To find out at which biaxial strain in the (001) plane the strain normal to the plane of WO3 (P2_1/c) equals 0.64 % to within 0.10 %, a series of PBEsol calculations was run in VASP. Only the settings -1.6, -0.8, +0.8 and +1.6 % were available for the runs.

A first run was made at +1.6 % and gave -1.32 %. Physics gives a clear hint here: a crystal that is stretched in a plane usually gets thinner across it. With the value too low, the next setting to try was -0.8 %, and it produced 0.39 %. Because the last step was in the right direction but too small, -1.6 % was tried next, further along, and it gives 0.63 %. As this falls within the allowed deviation from 0.64 %, the search stopped here, having taken three runs in total.